The task here is to pick out, from 12 crystals of two elements, one with a Young's modulus of 429 GPa to within 20 GPa. The Young's modulus is calculated one crystal after another, using AM05 in SIESTA.

Here is the formation energy for each candidate, taken from earlier calculations.

| candidate | structure | formation energy (eV/atom) |
|---|---|---|
| TaC | rock salt | −0.710 |
| VN | rock salt | −1.302 |
| NaIn3 | Cu3Au type | −0.092 |
| SrLa | WC type | 0.108 |
| HfAu | CsCl type | −0.442 |
| NaPb3 | Cu3Au type | −0.127 |
| TaN | WC type | −1.471 |
| VC | rock salt | −0.542 |
| La2O3 | P-3m1 | −3.450 |
| SrLa | R-3m | 0.111 |
| NbC | rock salt | −0.652 |
| CdS | wurtzite | −0.598 |

Guide for the choice: in earlier results for crystals of two elements, those with a higher formation energy mostly have a lower Young's modulus.

Starting with CdS, the calculated Young's modulus is 46 GPa. That's too low, so next is a crystal with a lower formation energy: VN, at −1.302 eV/atom. It gives 440 GPa. This crystal fits the target of 429 GPa. The search ends here.